Searching crystals of two elements for a given mean nearest-neighbour distance

Target: a mean nearest-neighbour distance of 1.882 Å, within 0.040 Å. Candidates: 13 crystals of two elements. Each is calculated in turn with AM05, using Quantum ESPRESSO 7.5. The table lists the known mean atomic mass of each candidate.

```
candidate           mean atomic mass (u)
V3Pb (Pm-3n)                          90
LaN (P6_3/mmc)                        76
ZnTe (zinc blende)                    96
CsCl (CsCl type)                      84
FePt3 (Cu3Au type)                   160
Ni3N (P6_322)                         48
PdO (P4_2/mmc)                        61
AuSb2 (fluorite)                     147
SiGe (NiAs type)                      50
Ta2O5 (C2/m)                          63
KN3 (R-3m)                            20
AlAs (zinc blende)                    51
RuSi (rock salt)                      65
```

Since earlier results for crystals of two elements mostly pair a higher mean atomic mass with a larger mean nearest-neighbour distance, the search is guided by the mean atomic mass.

LaN is calculated first and gives 2.466 Å.

The value exceeds the target, so the choice moves to a lower mean atomic mass. KN3 (20 u) gives 1.610 Å.

A straight line through the last two results puts the target at a mean atomic mass of about 38 u. Of those left, Ni3N (48 u) is nearest and gives 1.854 Å.

This matches the target of 1.882 Å, so this crystal is the one sought. The search ends after three runs.